We want the uniaxial stress of Co3NiCu (R3m) to come to 1.503 GPa, give or take 0.300 GPa, by changing the strain along [0001] under uniaxial stress. Each run is a calculation with SevenNet-0 in SevenNet 0.13.0. Only the following settings are available for runs: -1.6, -0.8, +0.8 and +1.6 %.

The first run, at -0.8 %, gives -1.765 GPa.

Here more stretching needs more tensile stress. With the value so far too low, that places the next run at +1.6 %, and the result there is 3.375 GPa.

From a straight line through the last two points we estimate +0.73 %. The closest setting available is +0.8 %, giving 1.707 GPa.

This result is close enough to the target of 1.503 GPa, and we stop here after three runs.